We want a crystal with a minimum direct gap of 3.2 eV, to within 0.1 eV, from a list of 11 crystals that contain oxygen. The calculations, with PBE+U in GPAW 26.7.0, go one candidate at a time. Before these calculations, each structure was relaxed with another method, PBE. The mean atomic mass of every candidate is already known and is listed in the table below.

```
candidate           mean atomic mass (u)
Li3VO4 (Pmn2_1)                     17.0
NbAlSn2O6 (P4/mmm)                  45.3
ZnCd2SnO4 (Pmm2)                    59.1
MgCd5O6 (Cm)                        56.9
VInO4 (Cmmm)                        38.3
Ta3SbO10 (Pm)                       58.9
Li3SbO4 (Pmn2_1)                    25.8
AlCuO2 (R-3m)                       30.6
ScGaCu2O4 (P2/m)                    38.2
KSbN2O8 (R-3)                       26.4
Rb3K3Ag2O2 (P-4m2)                  62.1
```

Previous results for crystals that contain oxygen point to a pattern. Those with a higher mean atomic mass tend to have a smaller minimum direct gap, and this pattern steers the search.

Starting with Li3VO4, we find a minimum direct gap of 4.3 eV. To bring the value down toward the target, we take AlCuO2, with a higher mean atomic mass of 30.6 u. Its result is 3.3 eV. The value now falls within the accepted range around the target, so this is the crystal the search was after.